## Target effective hole mass for BN (Fmm2): search over number of layers

The number of layers is sought at which BN (Fmm2) has an effective hole mass of 0.818 mₑ, to within 0.010 mₑ. The effective hole mass is calculated with GLLB-SC using GPAW 26.7.0. The crystal structures had been relaxed beforehand with rev-vdW-DF2. Runs can be performed at 1, 2, 3 and 5 layers, and at no other setting.

Run 1 is made at 5 layers and gives 1.543 mₑ.

The first run used the extreme setting at one end of the available range, and its value was already too high. Only settings on one side of it could therefore bring the value down, and the next run used 2 layers, which gave 0.812 mₑ. This is within the tolerance, and the search was stopped after two runs.